We searched among 13 crystals of space group C222 for one with a density of 3.5 g/cm³, within 0.3 g/cm³, calculating the density with PBE in VASP 6.6.1 for one candidate at a time.

The mean atomic mass of each candidate is already known and is listed in the following table.

```
candidate    mean atomic mass (u)
Cd10TeSe8S                   95.8
Ta2NbGe6                     99.0
Ti2VMoSi8                    38.9
GeC2O6                       21.4
Hf2CoRu3Si4                  83.1
Al8CoCu2Pt                   49.7
HfTa2Si6                     78.8
W2MoGe6                      99.9
CuAgSn8                     112.1
Hg3Te2Se                    156.0
AlGa2As3                     65.2
HfNb2O6                      51.1
Mg3Te2Se                     67.8
```

Among crystals of space group C222, earlier results indicate that a higher mean atomic mass is mostly accompanied by a higher density. This relation was used to select the next candidate.

The initial calculation, for Hg3Te2Se, gives 8.3 g/cm³.

The value exceeds the target, and we therefore selected Hf2CoRu3Si4, whose mean atomic mass of 83.1 u is lower. Its calculation gives 9.2 g/cm³.

Unexpectedly in light of the rule of thumb, Hf2CoRu3Si4 brings the value further from the target, implying that more than the mean atomic mass is involved. We then continued the search. As the value lies above the target, the search continued with Ti2VMoSi8, which has a lower mean atomic mass of 38.9 u and gives 4.7 g/cm³.

A straight line through the last two results puts the target at a mean atomic mass of about 27.1 u. Of the candidates left, GeC2O6 comes nearest, with 21.4 u. It gives 3.3 g/cm³.

The crystal thus meets the target of 3.5 g/cm³ within the tolerance and is the one the search was aimed at.